Among 13 crystals of space group Cmmm, we look for a Young's modulus of 68 GPa, within 6 GPa. Calculations with PET-OMAD-S in UPET 0.3.1 handle one candidate at a time.

Previous work has computed the mean nearest-neighbour distance for each candidate. The table collects these values.

```
candidate	mean nearest-neighbour distance (Å)
Ti4Al3Si	2.7508
Ti4Al3Ga	2.7818
Ta3WS8	2.3941
BaLaAl8	2.7728
VMo3	2.6242
NaBiS2	2.8014
Hf4TiTaNb2Si8	2.6063
TaVAl6	2.6650
Zr4ZnAg	2.9502
Al3Ag	2.8417
SrHfCu8Ge2	2.5245
Pt4SiGe	2.4829
WMoO4	1.9641
```

Earlier results for crystals of space group Cmmm show a pattern. Those with a larger mean nearest-neighbour distance mostly have a lower Young's modulus. That helps steer the search.

The search opens with Ti4Al3Ga. Its Young's modulus is 158 GPa.

This is above the target. A candidate with a larger mean nearest-neighbour distance should help, and Zr4ZnAg has one, at 2.9502 Å. Its result is 71 GPa.

That result is close enough to the target of 68 GPa. The search ends with this crystal.